Aim of this experiment: find, among 9 crystals of three elements, one with a Young's modulus of 179.8 GPa (tolerance 10.0 GPa). Method: MS2 in VASP, one candidate after the other. Previous calculations provide the volume per atom of all candidates, and we summarise them in the table that follows.

| candidate | structure | volume per atom (Å³) |
|---|---|---|
| Sc3InN4 | Pm-3m | 11.76 |
| CsSnCl3 | cubic perovskite | 34.26 |
| CsGeCl3 | cubic perovskite | 29.18 |
| ScInN2 | P4/mmm | 12.08 |
| ZrPdSn | half-Heusler | 21.08 |
| ScIn3N4 | Pm-3m | 12.33 |
| Ca3GeAs | Pm-3m | 32.76 |
| CsCdCl3 | cubic perovskite | 29.21 |
| CsPbCl3 | cubic perovskite | 36.38 |

For crystals of three elements, earlier results indicate that the Young's modulus is mostly lower when the volume per atom is larger. The next candidate is chosen with this in mind.

For CsPbCl3, the first candidate, the Young's modulus is 27.3 GPa. That is too low, so a crystal with a smaller volume per atom is next: ZrPdSn, with a volume per atom of 21.08 Å³. It gives 163.8 GPa. Since we are below the target, we move to a smaller volume per atom. ScInN2, at 12.08 Å³, gives 307.7 GPa. Too high. The next candidate should have a larger volume per atom, so we take ScIn3N4, whose volume per atom is 12.33 Å³. Result: 272.2 GPa. After four runs, the search comes to an end without finding the crystal. With a target of 179.8 GPa, the results and the guiding rule narrow the volume per atom to the range from 12.33 Å³ to 21.08 Å³. None of the candidates not yet computed lies inside it. The result closest to the target was that of ZrPdSn, at 163.8 GPa.